# The ionisation energy of films with (001) faces: a search for a set value

Here we have 16 films with (001) faces. We want one whose ionisation energy is 5.32 eV, give or take 0.20 eV. The runs use r2SCAN in GPAW, one candidate at a time. Before these calculations, all structures had been relaxed with PBEsol. Below is the band gap of each candidate, as found in earlier calculations.

```
candidate	crystal structure	film	band gap (eV)
BiVO4(001)	I4_1/a	5.8 Å	2.9
Ge(001)	P4_32_12	10.5 Å, H-capped	1.5
BaI2(001)	Pnma	21.1 Å	3.7
CsKH2(001)	–	11 Å, Cs at the surface	1.7
Cu4Au2S3(001)	–	8 Å, Au at the surface	1.1
KNaH2(001)	–	11 Å, Na at the surface	3.4
TlHgSe(001)	–	7 Å, Tl at the surface	0.7
Sr2Cd3O5(001)	–	12 Å, Sr at the surface	1.0
OsSe2(001)	–	9 Å, Se at the surface	0.4
KH(001)	–	11 Å, K at the surface	3.6
NaBH4(001)	P4_2/nmc	5.8 Å	6.6
TiSiO4(001)	P2/c	8.9 Å	2.1
Cu4Ag2S3(001)	–	8 Å, Ag at the surface	0.8
CsI(001)	rock salt	11.5 Å	4.6
Li2Cu4S3(001)	–	8 Å, Li at the surface	0.7
Mg3Ge2O5(001)	–	10 Å, Ge at the surface	2.2
```

For films with (001) faces, earlier results link band gap and ionisation energy. Where the band gap is larger, the ionisation energy is mostly higher too. This helps us pick candidates. First we calculate BiVO4(001). Its ionisation energy is 7.57 eV. Too high. We need a smaller band gap, so we take OsSe2(001) (0.4 eV). It gives 4.91 eV. Linear estimate puts the band gap at about 0.8 eV, so Cu4Ag2S3(001) (0.8 eV) is next. It gives 3.88 eV. The rule of thumb did not work for Cu4Ag2S3(001). Its result lies further from the target. The band gap is only part of the story. We go on. With the value too low, a candidate with a larger band gap follows. Mg3Ge2O5(001), whose band gap is 2.2 eV, gives 5.33 eV. This is the crystal we want. It took four runs to find it.